## A crystal with a wanted formation energy among crystals of space group Amm2

Among 15 crystals of space group Amm2, we search for one with a formation energy of -0.73 eV/atom within 0.10 eV/atom, calculating each candidate separately with r2SCAN in VASP 6.6.1.

Before starting, we collect the volume per atom of each candidate from earlier calculations in a table.

```
candidate     volume per atom (Å³)
KLaZr2O6                    14.213
Ba2SrTi3O9                  12.635
ZrTiAl4O10                  10.642
TaAlRu                      15.382
Cu4Hg2GeSnS8                20.620
Ta3V2N5                      9.986
In2Cu3Sn                    18.253
ZrNbAg2                     18.576
TiNiSi4                     13.235
Ti2TaPd3Si3                 14.856
ZrHfTi6N8                   10.192
K2NbSbO6                    12.674
RbScHf2O6                   13.808
Y3Mg3Ag2Hg                  23.608
CdHg3TeSeS2                 29.142
```

Since earlier results for crystals of space group Amm2 show that a larger volume per atom mostly comes with a higher formation energy, the volume per atom serves as a guide.

A first calculation on In2Cu3Sn returns 0.16 eV/atom.

To bring the value down, Ti2TaPd3Si3 is calculated (volume per atom 14.856 Å³, smaller): -0.76 eV/atom.

With this crystal the search ends after two runs.